To find which of 8 crystals of three elements reaches a volume per atom of 15.300 Å³ (within 0.300 Å³), candidates were run one by one with PBE+D3(BJ) in VASP 6.6.1. Already available for all candidates is the mean atomic mass, shown below.

| candidate | mean atomic mass (u) |
|---|---|
| TiTeS (P-6m2) | 69 |
| HfTeS (C2/m) | 113 |
| NbSbCl8 (Cmmm) | 50 |
| AlB2P3 (P3m1) | 24 |
| GaBiI (P-3m1) | 135 |
| Ga4TeSe3 (P2/m) | 80 |
| PtSn2Te6 (P-3m1) | 133 |
| Mg2SbSe2 (P6_3/mmc) | 66 |

Among crystals of three elements, a higher mean atomic mass has mostly gone with a larger volume per atom in earlier results, and the search uses this as a guide.

Run 1: TiTeS, with 21.344 Å³. Next, AlB2P3, picked for its lower mean atomic mass of 24 u because the last value was too high. It returns 15.258 Å³. The crystal meets the requirement, so no further candidates are checked. Total: two runs.